## Locating a target effective electron mass among crystals that contain tin

Among 10 crystals that contain tin, one with an effective electron mass of 0.394 mₑ, within 0.030 mₑ, is sought. Candidates are calculated one at a time with LAK in VASP. The crystal structures had been relaxed beforehand with PBE. Earlier calculations supply the minimum direct gap of the candidates, which the table below collects.

```
candidate   structure  minimum direct gap (eV)
MgSi2SnO7          C2                      4.1
SrSn2PbO6        Amm2                      3.1
Sn3N4            P31c                      0.8
Cd3Sn3Se5S       P3m1                      1.2
BaSn2PbO6        Amm2                      2.6
GeSn2N4            Pm                      0.8
Sn3PO4F3           R3                      4.2
SnO2           rutile                      1.7
Ca2HfSnO6        Amm2                      3.8
CaSn2PbO6        Amm2                      3.2
```

Since earlier results for crystals that contain tin mostly pair a larger minimum direct gap with a larger effective electron mass, the search is steered accordingly.

The first candidate is MgSi2SnO7, with an effective electron mass of 0.451 mₑ. Too high. Moving to a smaller minimum direct gap, the next candidate is Ca2HfSnO6 (3.8 eV), which gives 0.390 mₑ. This is the crystal in question, and no further candidates need be examined.